Goal: find the number of layers at which the minimum direct gap of SbBr3 (R-3) reaches 2.99 eV, within 0.02 eV. We run r2SCAN+D3(BJ) calculations in VASP. The setup allows runs at 1, 2, 3 and 4 layers and at no other settings.

We begin with 2 layers, which yields 3.14 eV. That is too high, and one run does not show which way to go. A second run at 3 layers gives 3.00 eV. This meets the target of 2.99 eV, so no further runs are needed.